For ZrSe2 (CdI2 type), the minimum direct gap depends on the biaxial strain in the (0001) plane. Using r2SCAN+rVV10 in VASP 6.6.1, we search for the biaxial strain in the (0001) plane that gives 1.26 eV, within 0.01 eV. Consider only 0, +1, +2 and +3 %, since runs at any other setting are not possible here.

Start with 0 %. The result is 1.34 eV. The first value is too high, and it was obtained at an end of the range. Only one direction is left. Setting +1 % gives 1.26 eV. The target is met at +1 %, where the calculation gives 1.26 eV. This required two runs.